C (single layer): setting the mean nearest-neighbour distance by share of C replaced by Si

Sought here is the share of C replaced by Si that gives C (single layer) a mean nearest-neighbour distance of 1.614 Å within 0.040 Å. The values come from PBE in GPAW. At settings other than 0, 37.5, 62.5, 87.5 and 100 %, no runs can be done.

Starting at 100 % yields 2.256 Å. With the first run at a limit of the range and its value too high, the remaining choices all lie on one side. The run at 62.5 % yields 1.865 Å.

By a linear estimate, the target lies at about 38 %. Running at the nearest setting, 37.5 %, yields 1.608 Å. The target of 1.614 Å is met within the tolerance, and the search is complete after three runs.